In this exercise, the formation energy of 13 crystals that contain molybdenum is calculated one at a time with PBEsol in VASP until one comes within 0.030 eV/atom of -1.785 eV/atom. Earlier calculations give the mean nearest-neighbour distance of each candidate, listed in the table below.

| candidate | mean nearest-neighbour distance (Å) |
|---|---|
| Co5Ir3Mo8 (Fmm2) | 2.6073 |
| NbMo (Cmm2) | 2.7254 |
| Nb2WMoAs4 (Pmm2) | 2.5672 |
| W3Mo4 (C2/m) | 2.7157 |
| FeMoB2 (Pmc2_1) | 1.9842 |
| VCo2MoSi2 (Pmn2_1) | 2.3211 |
| W3Mo2C5 (P-6m2) | 2.1877 |
| W3MoSi7Ge (Imm2) | 2.5861 |
| ZrTiMoC (P-6m2) | 2.3461 |
| ZrHfMo2C4 (C2/m) | 2.2043 |
| HfMoB4 (Pmmm) | 1.9800 |
| BaMoAs2O8 (C2/m) | 1.8175 |
| HfMoCN (P4/mmm) | 2.1761 |

The choice is guided by earlier results for crystals that contain molybdenum, where a higher formation energy is mostly found together with a larger mean nearest-neighbour distance. As a first candidate, HfMoB4 gives -0.722 eV/atom. That is too high, so the next candidate should have a smaller mean nearest-neighbour distance: BaMoAs2O8, with 1.8175 Å. It gives -1.795 eV/atom. That is within the tolerance, so this crystal is the answer, found after two runs.